**Picking one of the crystals that contain silver by its effective hole mass**

Which of 11 crystals that contain silver has an effective hole mass of 1.072 mₑ, within 0.100 mₑ? We calculate the effective hole mass with PBE in VASP 6.6.1, one candidate at a time. First, the band gap of every candidate. Earlier calculations give these values:

```
candidate	structure	band gap (eV)
Ag2P2TeS5	Cm	1.1
AgReS4	I4_1/amd	1.3
Li7AgO4	R-3m	2.2
NaSc2AgO4	C2/m	2.2
Ag4I3Cl	Pm-3m	0.4
LiAgBrCl	P4/mmm	1.1
Cs2CrAgCl6	P-3m1	1.6
GaAgSeS	C2	0.5
HfAg2WO6	C2	1.4
Cu3AgSO	R3m	1.1
AgSbO2	Pmc2_1	0.6
```

Among crystals that contain silver, a larger band gap mostly goes with a larger effective hole mass, according to earlier results. That helps us pick the next candidate.

1. We start with Li7AgO4. The result is 2.109 mₑ.
2. This is too high, so we go to a crystal with a smaller band gap. That is HfAg2WO6, with 1.4 eV. Its result is 1.501 mₑ.
3. The linear estimate from the last two results is a band gap of about 0.8 eV. AgSbO2, at 0.6 eV, is the nearest one left. Its result is 0.342 mₑ.
4. The result is too low. We move to a larger band gap and take Ag2P2TeS5 (1.1 eV). It gives 1.086 mₑ.

The search is over after four runs: this crystal is the one we were looking for.